Calculations with PBEsol in VASP 6.6.1 search 12 crystals with the antifluorite structure for a minimum optical phonon frequency of 112.1 cm⁻¹, within 5.0 cm⁻¹. One candidate is calculated at a time.

For each candidate, the mean nearest-neighbour distance was calculated earlier. These values appear below.

```
candidate  mean nearest-neighbour distance (Å)
Pt2P                                      2.47
Zn2Pb                                     2.82
Cd2Pt                                     2.75
V2Ni                                      2.39
Fe2Ni                                     2.34
Ti2Ni                                     2.50
Co2Si                                     2.26
Ca2Si                                     3.07
Na2Se                                     2.93
Mg2Cu                                     2.69
Ga2Hg                                     2.77
Rh2P                                      2.37
```

Among crystals with the antifluorite structure, a larger mean nearest-neighbour distance mostly goes with a lower minimum optical phonon frequency, according to earlier results. The search made use of this.

The search begins with Zn2Pb, which gives 97.6 cm⁻¹. This is too low. A crystal with a smaller mean nearest-neighbour distance is next. This is Cd2Pt, with a mean nearest-neighbour distance of 2.75 Å. It gives 126.0 cm⁻¹. A straight line through the two latest results points to a mean nearest-neighbour distance near 2.78 Å. Ga2Hg has a mean nearest-neighbour distance of 2.77 Å, the closest among those left. The result is 111.4 cm⁻¹. This crystal is the one sought. The search needed three runs in total.